Solution: the pressure needed for a given density of states near the Fermi level of Ir (hcp)

Problem: find the pressure for which the density of states near the Fermi level of Ir (hcp) is 1.12 states/eV per atom, within 0.01 states/eV per atom. Method: calculations with PBEsol, carried out in ABINIT. Keep in mind that the crystal can be computed at 0, 5, 10, 15 and 20 GPa only.

We start at 0 GPa. The result is 1.15 states/eV per atom. Next comes 5 GPa, which gives 1.12 states/eV per atom. It is chosen because the first run, made at the extreme setting, gave a value that was too high, so only settings on the opposite side are left to try. Since this value lies within the tolerance, no further run is needed.